Dependence of the density of ZnSiN2 (Pna2_1) on biaxial strain in the (001) plane

For ZnSiN2 (Pna2_1), the biaxial strain in the (001) plane is varied until the density lies within 0.01 g/cm³ of 4.90 g/cm³. The density at each setting is calculated with PBEsol in GPAW. Runs are available only at -0.5, 0, +0.5 and +1 %.

A first calculation at −0.5 % yields 4.93 g/cm³. The result so far is too high. Since stretching a crystal usually lowers its density, the next run uses 0 %, which gives 4.90 g/cm³. This meets the target of 4.90 g/cm³ within the allowed deviation. No further runs are needed.